The aim of this search is a degree of spin polarisation near the Fermi level of 14.2 % within 3.0 % among 11 crystals of space group P-6m2. The degree of spin polarisation near the Fermi level of each candidate was calculated individually with WC in Quantum ESPRESSO. Prior to these calculations, the crystal structures were relaxed with PBE.

The table below gives the known mean atomic mass for every candidate.

```
candidate,mean atomic mass (u)
V6CoCu,53.52
MnCo3,57.93
Co3Ru,69.47
Ni3Pd,70.62
AlCo3,50.95
Co3Pd,70.80
CoCuAg2,84.55
Cr6CoCu,54.31
MgCuO2,29.96
Fe3Pd,68.49
FeCo3,58.16
```

Among crystals of space group P-6m2, a higher mean atomic mass has mostly gone with a higher degree of spin polarisation near the Fermi level in earlier results, and I chose candidates accordingly. For the first candidate, Co3Ru, the calculation gives 33.7 %. The value is above the target. Moving to a lower mean atomic mass, I calculated MnCo3, whose mean atomic mass is 57.93 u, and found 20.2 %. Drawing a straight line through the two most recent results gives a mean atomic mass of roughly 52.80 u. I therefore calculated V6CoCu (53.52 u), the nearest candidate left, and obtained 3.1 %. To raise the result, I turned to Cr6CoCu, which has a higher mean atomic mass of 54.31 u. Its result is 13.8 %. The search therefore ends here, with this crystal as the one sought.